Goal: among 12 crystals that contain niobium, find one with a formation energy of -2.6595 eV/atom, within 0.0800 eV/atom. Formation energy is calculated one candidate at a time with LDA in VASP. Volume per atom of the candidates, from earlier calculations:

```
candidate   structure  volume per atom (Å³)
Hf4Nb3           Imm2                 19.12
TiNbCu4         F-43m                 12.81
NbV2WO8          Cmmm                 10.27
Zr2Nb4C3N3       P3m1                 11.14
HfNbN2         P4/mmm                 10.73
Ta3Nb2WC6       P-62m                 11.00
NbP          P6_3/mmc                 18.81
HfTaNb2N4        Pmm2                 10.48
Nb6CN2          P-31m                 13.38
Ta5Nb            Cmmm                 17.27
Nb3Al           Pm-3n                 16.89
TaNbSi           P3m1                 16.91
```

Earlier results for crystals that contain niobium show that a larger volume per atom mostly comes with a higher formation energy. This guides the choice of candidate.

Run 1, TiNbCu4: 0.0644 eV/atom. The result is above target, so NbV2WO8, with a smaller volume per atom of 10.27 Å³, is next. It gives -2.7147 eV/atom. That matches the target of -2.6595 eV/atom, so this crystal is the answer. Search closed after two runs.